This section determines, by PBEsol calculations in VASP 6.6.1, the strain along [1-100] under uniaxial stress that brings the volume per atom of YSc2In2N5 (R-3m) to 12.480 Å³ within 0.010 Å³. Runs can be performed at -2, -1, 0, +1 and +2 %, and at no other setting.

At 0 % the calculation yields 12.345 Å³.

The setting +2 % is chosen next, since the value so far is too low and stretching a crystal usually gives it more volume. The calculation at +2 % gives 12.477 Å³. The tolerance is met, and no further runs are needed. The search took two runs.